We want to find the pressure at which Li3Sb (P6_3/mmc) has a mean nearest-neighbour distance of 2.64 Å, give or take 0.01 Å. The runs use PBEsol in GPAW. The set of settings that can be run is fixed to 0, 1.5, 3 and 4.5 GPa.

At 0 GPa, the first calculation comes out at 2.69 Å.

The result so far is too high. Since pressure usually brings the atoms closer together, the next run moves to 1.5 GPa, which gives 2.64 Å.

At 1.5 GPa we reach 2.64 Å, so the target is met. In all, two runs were needed.